The aim is a volume per atom of 24.662 Å³ for Al2SeS (P3m1), within 0.070 Å³. The biaxial strain in the (0001) plane required is searched for with r2SCAN+D3(BJ) in VASP 6.6.1. No settings other than 0, +1.5, +3 and +4.5 % were considered in the runs.

The first calculation, at 0 %, results in 23.230 Å³. So far the value is too low. +1.5 % is tried next, since stretching a crystal usually gives it more volume. It gives 23.740 Å³.

A straight line through the last two runs reaches the target at about +4.2 %. The nearest available setting, +4.5 %, gives 24.709 Å³. This meets the target: at +4.5 %, 24.709 Å³ is obtained, after three runs in all.